Dependence of the maximum zone-centre phonon frequency without LO shift of N (Pa-3) on pressure

Calculations with HSE06+D3, carried out in VASP 6.6.1, are used to find the pressure that brings the maximum zone-centre phonon frequency without LO shift of N (Pa-3) to 2576.9 cm⁻¹, within 1.0 cm⁻¹. Of all possible settings, only 0, 1.5, 3 and 4.5 GPa are covered by calculations.

At 0 GPa, the starting point, the result is 2556.5 cm⁻¹. Too low a value at the very first setting, which lies at one end of the range, leaves settings on one side only. Of these, 1.5 GPa is tried next and gives 2565.3 cm⁻¹. On a straight line through the previous two results the target falls at about 3.5 GPa. Running at 3 GPa, the nearest setting, gives 2571.8 cm⁻¹. The last two runs, joined by a straight line, point to roughly 4.2 GPa. 4.5 GPa is the closest setting available and yields 2577.3 cm⁻¹. Here the result is close enough to 2576.9 cm⁻¹ to fall within the tolerance, which ends the search.